The task is to find the biaxial strain in the (001) plane at which the mean nearest-neighbour distance of ZrHf2NbO8 (P-4m2) reaches 2.0810 Å, within 0.0020 Å. We answer it with PET-OMat-S calculations in UPET. Calculations are available only at -1.2, 0, +1.2 and +2.4 %, so the answer has to be chosen from among these settings.

At 0 %, the first run gives a value of 2.0691 Å.

We know that stretching a crystal usually moves its atoms apart. With the value so far too low, this tells us to continue with +2.4 %, and that run yields 2.0910 Å.

A straight line through the last two runs reaches the target at about +1.3 %. The nearest available setting is +1.2 %, which gives 2.0801 Å.

The result agrees with 2.0810 Å to within the tolerance, and no further runs are needed.